# Adjusting the strain along [010] under uniaxial stress to set the density of AlGaIn2Sb4 (Pmm2)

For AlGaIn2Sb4 (Pmm2), the goal is a density of 5.259 g/cm³ within 0.007 g/cm³, and PBEsol calculations in VASP are used to find the strain along [010] under uniaxial stress that achieves it. Only the settings -3, -1.5, 0, +1.5 and +3 % were available for the calculations, and any answer must be drawn from them.

At −3 %, the initial run gives 5.398 g/cm³. The value so far was too high. Because stretching a crystal usually lowers its density, the next run used 0 %, which gave 5.332 g/cm³.

A linear estimate from the last two runs points to about +3.3 %, so we run at +3 %, the closest available setting, and obtain 5.256 g/cm³. The result falls within the tolerance, which ends the search after three runs.